Here the strain along [100] under uniaxial stress is varied until the band gap of HfPtS4 (P2/m) comes to 0.695 eV, allowing 0.002 eV either way. Each run is a PBE+D3(BJ) calculation in VASP. Of all the settings one might want, only -1.5, 0, +1.5 and +3 % can actually be computed.

The first calculation is at -1.5 % and yields 0.616 eV.

At an end of the range, the first value was too low. There is nothing further out to try, so the search steps inward to +1.5 %, where the value is 0.695 eV.

That falls within the tolerance around the target, which ends the search.